Tuning the in-plane stress of Ti3SiO8 (C2/m) by biaxial strain in the (001) plane

For Ti3SiO8 (C2/m), the biaxial strain in the (001) plane is varied until the in-plane stress is within 0.700 GPa of 7.542 GPa. The runs use PBEsol in VASP 6.6.1. Only the following settings can be computed: -2, -1, +1 and +2 %.

The first run, at -1 %, gives -3.570 GPa. The value so far is too low. Since more stretching needs more tensile stress, the next setting is +1 %, which gives 3.579 GPa.

The last two runs define a straight line that meets the target at about +2.1 %. Running at the nearest available setting, +2 %, gives 7.170 GPa. This is within the tolerance, and the search ends here.